At which biaxial strain in the (001) plane does the mean nearest-neighbour distance of SiGe4Sn3 (Cm) reach 2.4990 Å, within 0.0004 Å? We answer this with calculations using GFN1-xTB in tblite. Only the following settings can be used in a run: -1, -0.5, 0, +0.5 and +1 %.

Run 1 is at 0 % and gives 2.5010 Å.

At this point the result is too high. It is known that stretching a crystal usually moves its atoms apart. Applying this, the next setting is −0.5 %, and the run gives 2.4988 Å.

No further runs are needed, because this value is within the tolerance. In total, the search took two runs.